### CdZnS2 (P3m1): finding the right biaxial strain in the (0001) plane for a target minimum direct gap

At which biaxial strain in the (0001) plane does the minimum direct gap of CdZnS2 (P3m1) come to 1.54 eV, give or take 0.01 eV? We answer this with r2SCAN runs in the unnamed plane-wave code. The available settings are limited to -4.5, -3, -1.5 and 0 %, and the answer must be sought among these.

At 0 % the first run comes out at 1.81 eV. Since the first run already used an extreme setting and its value was too high, the search can only move one way. -3 % is next and gives 1.67 eV. From a straight line through the two latest results, the target should be near -5.8 %. At -4.5 %, the closest option, the result is 1.54 eV. This falls within the tolerance of the target, and the search ends after three runs.